Aim: find the share of As replaced by P at which CaAgAs (P-62m) has a volume per atom of 21.0 Å³, within 0.1 Å³. Method: r2SCAN, run in VASP 6.6.1. No setting other than 0, 33.3, 66.7 and 100 % can be run.

The search begins at 100 %, which gives 19.9 Å³.

The first run used the setting at one end of the range, and its value was too low. Only settings on one side remain, so 66.7 % is next. It gives 20.4 Å³.

Drawing a straight line through the last two results puts the target near 27 %. At 33.3 %, the nearest available, the value is 20.9 Å³.

The result is within the tolerance. The search is complete after three runs.